Biaxial strain in the (0001) plane as a control on the volume per atom of SnGeSiC (P3m1)

This search targets a volume per atom of 18.59 Å³, within 0.05 Å³, for SnGeSiC (P3m1). The variable is the biaxial strain in the (0001) plane, and optB88-vdW calculations in CP2K supply each value. Only the settings -3, -2, -1 and 0 % enter the calculations, so the answer must come from among them.

At 0 %, the first calculation yields 19.27 Å³. The value so far is too high. Since stretching a crystal usually gives it more volume, the search moves to −1 %, which gives 18.93 Å³. The linear estimate from the last two runs points to about −2.0 %. We run the nearest available setting, −2 %, and obtain 18.59 Å³. The value now falls within the tolerance, which ends the search after three runs.